# Screening crystals of 5 elements for a target effective electron mass

To find which of 12 crystals of 5 elements reaches an effective electron mass of 0.094 mₑ (within 0.020 mₑ), candidates were run one by one with r2SCAN in the unnamed code. Prior to the calculations, each structure was relaxed with PBE. From earlier calculations, the band gap of each candidate is:

| candidate | band gap (eV) |
|---|---|
| Mg2Zn2Si4P5N3 (P1) | 1.454 |
| NaCa2LaTi4O12 (P-42m) | 2.263 |
| AlGa2In2As2P3 (Cm) | 1.128 |
| Mg2Zn2Si4P3N5 (P1) | 2.110 |
| MgZnSi2P3N (P1) | 1.770 |
| NaLaTi4Pb2O12 (P-42m) | 2.072 |
| Ba4ZrHfPb2O12 (P4/mmm) | 0.631 |
| MgZnAl3InO8 (Cm) | 3.169 |
| Na4SiGeS5O (Cm) | 2.637 |
| Mg4Ti2SiGeO12 (R3) | 3.714 |
| Na4SiGeSO5 (Cm) | 3.328 |
| MgZnCdHgSe4 (Aem2) | 1.070 |

Guided by earlier results for crystals of 5 elements, where a larger band gap mostly came with a larger effective electron mass, the search picks candidates accordingly.

1. A first calculation for Na4SiGeS5O returns 0.580 mₑ.
2. With the result too high, the search moves to Mg2Zn2Si4P5N3, whose band gap is 1.454 eV, a smaller value. It yields 0.296 mₑ.
3. The value is above target. A smaller band gap should help, so MgZnCdHgSe4 (band gap 1.070 eV) was run next and gives 0.110 mₑ.

The crystal meets the requirement, so no further candidates are checked. Total: three runs.